# ScAlO3 (C2/m): setting the volume per atom through the choice of biaxial strain in the (001) plane

The aim was a volume per atom of 11.70 Å³ for ScAlO3 (C2/m), to within 0.03 Å³, by adjusting the biaxial strain in the (001) plane. The calculations used MACE-MPA-0 in MACE. Please keep in mind that only -1.6, -0.8, 0, +0.8 and +1.6 % can be computed. Intermediate settings are not accessible.

At 0 %, the calculation gives 11.56 Å³. At this point the result is too low. It is known that stretching a crystal usually gives it more volume, so the search moves to +0.8 %. This gives 11.69 Å³. With the result inside the tolerance, the search stops at this point.